**Density among crystals that contain sulfur**

Question: which of 14 crystals that contain sulfur has a density of 4.37 g/cm³, within 0.20 g/cm³? The density is calculated with PBE in VASP 6.6.1, one candidate at a time.

Candidates and their known mean atomic mass:

\begin{tabular}{lrr}
\hline
candidate & structure & mean atomic mass (u) \\
\hline
Cd3SnS4 & R-3m & 73.02 \\
Ti5Si2S & I4/mmm & 40.95 \\
Sn2TeS3 & P-3m1 & 76.87 \\
BeS2 & P4mm & 24.38 \\
GaHgS & P-6m2 & 100.79 \\
MgPtS3 & Pm & 63.11 \\
Au2S3 & P6/mmm & 98.02 \\
Al3S4I & P-62m & 42.01 \\
AgPdS2 & P4/mmm & 69.60 \\
Be3CdS2 & R-3m & 33.93 \\
Sn2TeS & P6\_3/mmc & 99.27 \\
Mg3S2O & Ama2 & 25.51 \\
MgCd2SO2 & P-3m1 & 52.20 \\
MgCdS & P4/mmm & 56.26 \\
\hline
\end{tabular}

In crystals that contain sulfur, the density is mostly higher where the mean atomic mass is higher. Earlier results show this, and we use it to choose.

The search begins with GaHgS, whose density is 7.32 g/cm³. The last result is too high. So a crystal with a lower mean atomic mass is next: MgCdS, with 56.26 u. It gives 3.01 g/cm³. The last two results define a straight line. It meets the target near a mean atomic mass of 70.31 u. Closest left: AgPdS2, at 69.60 u, giving 6.76 g/cm³. Linear estimate from the last two results: a mean atomic mass of about 61.10 u. The nearest remaining candidate is MgPtS3 (63.11 u). Result: 4.42 g/cm³. This crystal matches the target 4.37 g/cm³. The search stops after four runs.